At which share of Se replaced by Te does the formation energy of Pt3Se4S2 (R3) come to −0.376 eV/atom, within 0.004 eV/atom? Calculations with PBEsol in SIESTA 5.4.2 answer this. Results are available for 0, 25, 50, 75 and 100 %, and nowhere in between.

The first run, at 75 %, gives −0.319 eV/atom. Too high so far. A single point cannot tell which way the value moves, so another run is made at 100 %, giving −0.295 eV/atom. Following a straight line through the last two points, the target should be reached near 16 %. At 25 %, the closest available setting, the result is −0.349 eV/atom. Still short of the target, though in the right direction. Going on to 0 % gives −0.374 eV/atom. Since this lies within the tolerance of the target, no further runs are needed.